We search 15 crystals that contain ruthenium for a formation energy of -0.63 eV/atom. The tolerance is 0.10 eV/atom. Candidates are calculated one after the other with SevenNet-0 in SevenNet. For each candidate, the known mean atomic mass is given below.

| candidate | mean atomic mass (u) |
|---|---|
| Co3Ru (Cmc2_1) | 69.47 |
| BaSrTiRuO6 (P4mm) | 46.99 |
| Ga5Co2Ru3 (R-3m) | 76.97 |
| LuRu2Si2 (I4/mmm) | 86.66 |
| NiCuRu (P3m1) | 74.44 |
| Ca3Ru2O7 (I4/mmm) | 36.20 |
| TiRuO4 (Cmmm) | 35.49 |
| Co6Cu5Ru3 (P3m1) | 69.61 |
| Nb2VRu3Si3 (Amm2) | 69.36 |
| Sc2AlRuO6 (R3) | 31.40 |
| Ru2SnPb3O9 (P4/mmm) | 72.43 |
| Ni3RuSi2 (P-3m1) | 55.55 |
| Ba3RuSn2O9 (P-3m1) | 59.63 |
| NiRuSi2 (Pmn2_1) | 53.98 |
| Mn6PdRuN2 (P4/mmm) | 56.51 |

This trend holds for crystals that contain ruthenium in earlier results: a higher mean atomic mass mostly means a higher formation energy. It guides the next choice.

1. First, Ni3RuSi2: the formation energy is -0.51 eV/atom.
2. This is too high, so a crystal with a lower mean atomic mass is next: NiRuSi2, with 53.98 u. It gives -0.60 eV/atom.

This is the crystal sought. In total, two runs were made.